Task: find the strain along [0001] under uniaxial stress at which the mean nearest-neighbour distance of NiSb (NiAs type) reached 2.6508 Å, within 0.0020 Å. Calculations were run with LAK in VASP. Only the settings -2, -1, 0, +1 and +2 % were available for runs.

The series began at 0 %, with a result of 2.6377 Å. So far the result was too low. It is known that stretching a crystal usually moves its atoms apart. On that basis +2 % was chosen next. It gave 2.6567 Å. Fitting a straight line to the last two runs gave about +1.4 %. The closest setting on hand, +1 %, was run next and gave 2.6511 Å. The result lay within the tolerance, so the search stopped there.

Each run described above is listed here in the order it was done.

| strain (%) | mean nearest-neighbour distance (Å) |
|---|---|
| 0 | 2.6377 |
| 2 | 2.6567 |
| 1 | 2.6511 |